### Tuning the volume per atom of LuScTa2O8 (P2) by changing the biaxial strain in the (001) plane

The task was to find the biaxial strain in the (001) plane that brought the volume per atom of LuScTa2O8 (P2) to 12.43 Å³, within 0.02 Å³. Each run was a MACE-MPA-0 calculation done in MACE. We could only run calculations at -1.6, -0.8, 0, +0.8 and +1.6 %, so we limited the search to these settings.

As a starting point we chose 0 %. The result was 12.33 Å³.

At this point the value was too low. We knew that stretching a crystal usually gives it more volume, so we chose +0.8 % as the next setting, on the side that this pointed to. It gave 12.44 Å³.

The value lay within the tolerance, and the search was complete after two runs.

By interpolating between the runs, we found that the value would be exactly 12.43 Å³ at about +0.727 %.